**Finding the biaxial strain in the (001) plane that gives MgZnCd2S4 (Pm) the band gap I want**

The aim is to locate the biaxial strain in the (001) plane for which the band gap of MgZnCd2S4 (Pm) comes to 1.680 eV within 0.010 eV, using LDA in SIESTA 5.4.2. We can run the calculation at -1.2, 0, +1.2 and +2.4 % and at no other setting.

At +2.4 %, the first result is 1.550 eV.

The first run used the setting at the very end of the range, and its result was too low, so the search continued with the settings on the only side left, beginning with 0 %. It gave 1.790 eV.

From a straight line through the last two runs, the target should be met at around +1.1 %. The closest setting is +1.2 %, and it gives 1.684 eV.

That is within the tolerance of the target, so the search stops here.